For SiO2 (rutile) we search for the strain along [110] under uniaxial stress that gives a band gap of 7.96 eV within 0.02 eV. Each run is a PBE0@PBE calculation in GPAW. We did not relax the structures again here. They come from an earlier relaxation with PBEsol. The setup allows runs at 0, +1.5, +3 and +4.5 % and at nothing in between.

Starting point: 0 %, which gives 8.26 eV. With the first run at an end of the range and its value too high, there is just one side left to search. Next in line is +1.5 %, giving 8.11 eV. A straight line through the last two runs reaches the target at about +3.0 %. The nearest setting we can use is +3 %, and it gives 7.95 eV. That is close enough to 7.96 eV to count, so the search ends after three runs.